Picking one of the crystals that contain carbon by its mean nearest-neighbour distance

Out of 14 crystals that contain carbon, which has a mean nearest-neighbour distance of 2.3988 Å, within 0.0300 Å? I computed candidates one after another with PET-OMat-S in UPET. Known mean atomic mass of each candidate:

```
candidate	mean atomic mass (u)
LiFeC2O6 (R32)	18.28
Hf2VC3 (P-3m1)	73.99
Li3NiC4 (Immm)	15.94
YNiC2 (Amm2)	42.91
ZrNb3Mo2C3 (P3m1)	66.43
Si6GeSn2C3 (P1)	42.88
Si2Ge3Sn2C (R3m)	65.44
Ba2ScAsC (P-6m2)	81.31
HfSi3C4 (P3m1)	38.85
TaBC2 (P6_3mc)	53.95
SiGe4C (Cm)	55.10
Ta2SeC (Imm2)	113.22
ZrVSiC (R3m)	45.57
TaW2CN2 (Amm2)	98.11
```

Earlier results for crystals that contain carbon show that a higher mean atomic mass mostly goes with a larger mean nearest-neighbour distance, which guides the choice here.

First candidate YNiC2, result 1.8318 Å. As the value fell short of the target, Ba2ScAsC, whose mean atomic mass is higher at 81.31 u, was calculated next and gave 2.8085 Å. A straight line through the last two results puts the target at a mean atomic mass of about 65.20 u. Closest among those left is Si2Ge3Sn2C (65.44 u), which gives 2.3914 Å. This crystal fits, so the search stops.